Target: a minimum direct gap of 3.069 eV for TaBi2SbO8 (Cm), within 0.008 eV. The setting varied is biaxial strain in the (010) plane, and each run uses PBE in CP2K. All structures were relaxed with PBEsol before these calculations. Calculations are restricted to -0.75, 0, +0.75 and +1.5 %, with no values in between.

Starting at -0.75 % gives 2.914 eV. The search began at one end of the range, where the value came out too low. Moving to the only side left, 0 % gives 2.945 eV. The last step helped but did not reach the target. The next run, at +0.75 %, gives 2.998 eV. Drawing a straight line through the last two results gives about +1.75 %, so the next run is at +1.5 %, the nearest setting. It gives 3.069 eV. That is close enough to 3.069 eV, and the search finishes here.